## Finding the biaxial strain in the (001) plane that gives VGaSe2S2 (P-4m2) the wanted mean nearest-neighbour distance

We want the biaxial strain in the (001) plane at which VGaSe2S2 (P-4m2) has a mean nearest-neighbour distance of 2.3016 Å, within 0.0007 Å. The calculations for this are done with PBE+D3(BJ) in GPAW 26.7.0. One practical point before we go on: calculations can be done only at -4.5, -3, -1.5 and 0 %.

The calculation at 0 % comes first and gives 2.3063 Å. The value so far is too high. Since stretching a crystal usually moves its atoms apart, the next run uses -3 %, and it gives 2.2968 Å. A linear estimate based on the last two runs points to about -1.5 %. At -1.5 %, the nearest available setting, the result is 2.3013 Å. This result is within the tolerance, and we are done after three runs.